Finding a given lattice parameter a among crystals of space group R-3m that contain oxygen

We look for a lattice parameter a of 3.732 Å, within 0.040 Å, among 9 crystals of space group R-3m that contain oxygen. Each candidate gets its own PBE+D3 calculation in SIESTA 5.4.2.

For guidance, here is the known mean atomic mass of each candidate:

```
candidate,mean atomic mass (u)
Bi2SO2,96
NaLaO2,48
InCuO2,53
KLaO2,53
Bi2SeO2,106
NaAlO2,20
LiAlO2,16
RbLaO2,64
MgZnO2,30
```

The choice is guided by earlier results. For crystals of space group R-3m that contain oxygen, a higher mean atomic mass mostly means a larger lattice parameter a.

The search begins with InCuO2. The result is 3.349 Å. The value falls short. A higher mean atomic mass should help, so Bi2SO2 (96 u) is next. It gives 3.801 Å. Since the result is too high, the next choice is RbLaO2, with a lower mean atomic mass of 64 u. The calculation gives 3.737 Å. This crystal is the one we were looking for. The search ends after three runs.